### Search among crystals that contain silver for a set band gap

This memo tracks a search over 9 crystals that contain silver. Target band gap: 1.479 eV, within 0.060 eV. Runs use r2SCAN+D3(BJ)+SOC in the unnamed plane-wave code, one crystal at a time. The table lists the mean nearest-neighbour distance for each candidate, from earlier calculations.

```
candidate,mean nearest-neighbour distance (Å)
Al7Ag (Cmmm),2.7794
Cs2InAgBr6 (Fm-3m),2.9405
AgBr (zinc blende),2.6839
InAg6Sn (Pmm2),2.8915
AgBr (rock salt),2.8688
Cs2InAgF6 (Fm-3m),2.3384
Cs2InAgCl6 (Fm-3m),2.7790
Cs2InAgI6 (Fm-3m),3.1890
AgBr (CsCl type),3.0605
```

Earlier results on crystals that contain silver are used here. In that group, the band gap is mostly smaller where the mean nearest-neighbour distance is larger.

The first run is on AgBr (rock salt). It gives 1.214 eV.

Too low. We choose Al7Ag, with a smaller mean nearest-neighbour distance of 2.7794 Å. It gives 0.000 eV.

Al7Ag went the wrong way. So the mean nearest-neighbour distance is not all that counts. We go on. Since the value is too low, Cs2InAgF6 follows, its mean nearest-neighbour distance being smaller at 2.3384 Å. It yields 2.680 eV.

Too high, so we look for a larger mean nearest-neighbour distance. AgBr (zinc blende) has 2.6839 Å. It gives 1.448 eV.

This is the crystal that was looked for. The search ends after four runs.